### Tuning the mean nearest-neighbour distance of HfSn3O8 (Pmmm) by biaxial strain in the (010) plane

Which biaxial strain in the (010) plane gives HfSn3O8 (Pmmm) a mean nearest-neighbour distance of 2.0862 Å, within 0.0010 Å? Runs with PBEsol in GPAW 26.7.0 settle it. Runs are possible only at the following settings: 0, +1.5, +3 and +4.5 %.

First run: 0 %, result 2.0682 Å. So far the result is too low. Because stretching a crystal usually moves its atoms apart, the search moves to +1.5 %, which gives 2.0771 Å. The last two results, joined by a straight line, hit the target at about +3.0 %. A run at +3 %, the nearest setting, gives 2.0860 Å. That result is close enough to 2.0862 Å. The search stops after three runs.